Target: a maximum zone-centre phonon frequency without LO shift of 248.1 cm⁻¹ for GeSn (zinc blende), with a tolerance of 2.0 cm⁻¹. We vary the pressure and calculate each case with PBE in CP2K 2026.2. Any run has to use one of 0, 1.5, 3, 4.5 and 6 GPa. Settings in between are not available.

At 0 GPa the result is 213.8 cm⁻¹. The first run used a setting at the end of the range. Its result was too low. Only settings on one side remain. The next run uses 1.5 GPa. It gives 223.2 cm⁻¹. Fit a straight line to the last two results and the target lands at roughly 5.5 GPa. At 6 GPa, the nearest setting, we get 246.9 cm⁻¹. That lands within the tolerance around the target 248.1 cm⁻¹, and we stop.